# Screening of crystals of space group I-4 for a target minimum direct gap

This section searches 11 crystals of space group I-4 for a minimum direct gap of 5.370 eV within 0.300 eV, calculating one candidate at a time with mBJ in VASP. Structural relaxation preceded the calculations and was carried out with PBEsol. Known values of the mean atomic mass for the candidates are as follows.

```
candidate   mean atomic mass (u)
ZnCu2SiSe4                 67.06
AlNO4                      17.50
Zr2SiGeO8                  34.26
ZrTi2SnO8                  36.14
LiZnPTe4                   87.67
GaInCu2S4                  54.98
BAsO4                      24.95
GaInCu2Se4                 78.44
Cu2ZnSnS4                  54.93
Al5SbP4                    38.06
YGaIn2N4                   55.54
```

Among crystals of space group I-4, a higher mean atomic mass has mostly gone with a smaller minimum direct gap in earlier results, and the choice is made accordingly. The search begins with YGaIn2N4. Its minimum direct gap is 2.326 eV. The value lies below the target. Choosing a lower mean atomic mass, the next candidate is Zr2SiGeO8 at 34.26 u, giving 5.452 eV. The crystal sought has thereby been found, after two runs in total.